We want to find, among 8 crystals of space group I-42d that contain selenium, one with a lattice parameter c of 11.64 Å give or take 0.10 Å. Each candidate is calculated in turn using Quantum ESPRESSO with PBEsol.

For every candidate the mean atomic mass is known in advance, as shown here.

| candidate | mean atomic mass (u) |
|---|---|
| KGaSe2 | 67 |
| AlAgSe2 | 73 |
| InCuSe2 | 84 |
| SiSe2 | 62 |
| GaAgSe2 | 84 |
| InAgSe2 | 95 |
| TlAgSe2 | 118 |
| LiGaSe2 | 59 |

Previous results for crystals of space group I-42d that contain selenium show lattice parameter c mostly increasing with mean atomic mass, so the candidates are chosen with that in mind.

1. First up is TlAgSe2. The calculation gives a lattice parameter c of 12.23 Å.
2. We need to come down, so we try InAgSe2, whose mean atomic mass of 95 u is lower. The calculation gives 11.87 Å.
3. Above target. Going to a lower mean atomic mass, we calculate InCuSe2 (84 u) and get 11.59 Å.

The result lies within the tolerance, which makes this crystal the answer.